**Screening crystals that contain manganese for a target density of states near the Fermi level**

Here we search 14 crystals that contain manganese for a density of states near the Fermi level of 0.989 states/eV per atom, allowing 0.050 states/eV per atom either way. Every calculation is an optB86b-vdW run in VASP 6.6.1, made for one candidate before moving on.

We begin with the volume per atom of each candidate, known from previous calculations and set out below.

```
candidate	structure	volume per atom (Å³)
MnFeCo6	P4/mmm	10.526
MgMnBi	half-Heusler	23.179
MnPtSb	half-Heusler	19.752
MnGaPd2	Heusler	14.449
Mn2Co	Fmmm	10.745
KMnCu3S4	P-43m	20.898
MnMo	CsCl type	13.093
MnAl	CsCl type	12.536
MnNi2Si	Heusler	11.313
MnPdSb	half-Heusler	19.560
Mn2Ni	P4/nmm	10.557
MnCo	WC type	10.173
Mn3GaCo3Ge	P4mm	11.669
Mn3Al	I4/mmm	12.098
```

In earlier results for crystals that contain manganese, those with a larger volume per atom have mostly had a lower density of states near the Fermi level, so we choose candidates with this in mind.

For the first candidate, MnCo, we obtain a density of states near the Fermi level of 1.350 states/eV per atom. That is too high, so we turn to a crystal with a larger volume per atom: MnAl, whose volume per atom is 12.536 Å³. It gives 1.030 states/eV per atom. With this result we have found the crystal sought, and the search ends.